Sought: the thickness of a film with (11-20) faces at which the ionisation energy of Zn2AsBr (R3m) reaches 5.59 eV, within 0.04 eV. This is answered by calculations with LDA in the unnamed code. Calculations are possible at 4, 6.1, 8.1 and 10.1 Å and at no other setting.

First, 10.1 Å is tried, giving 5.17 eV.

An extreme setting was used first and produced a result below the target. Only one side of the range is left to search. 8.1 Å gave 5.47 eV.

Not far enough yet. Continuing in the same direction, the run at 4 Å gives 5.94 eV.

The target is enclosed by the runs at 4 Å and 8.1 Å, so 6.1 Å is run next and gives 5.59 eV.

This is within the tolerance of the target, and the search ends.